For Si4SnC5 (R3m), we search for the strain along [11-20] under uniaxial stress that yields a density of 4.28 g/cm³ within 0.01 g/cm³, running PBEsol calculations in VASP. Only the settings -1.5, 0, +1.5 and +3 % enter the calculations, so the answer must come from among them.

The first run, at 0 %, gives 4.24 g/cm³.

The search now has a value that is too low. Because stretching a crystal usually lowers its density, it turns to −1.5 %, and this run produces 4.28 g/cm³. This value, 4.28 g/cm³ at −1.5 %, meets the target, and the search stops.